InSb (zinc blende): finding the thickness of a film with (110) faces that gives a chosen minimum direct gap

We seek the thickness of a film with (110) faces at which the minimum direct gap of InSb (zinc blende) comes to 0.8 eV, within 0.1 eV. Each run is a calculation with PBE in SIESTA. Runs are possible at 4.7, 9.4, 14.1 and 18.8 Å and at no other setting.

The first run, at 14.1 Å, gives 0.5 eV.

The first result is too low. A second run at 9.4 Å is needed to see the trend, and it gives 0.8 eV.

At 9.4 Å, the value of 0.8 eV lies within the tolerance. The search ends after two runs.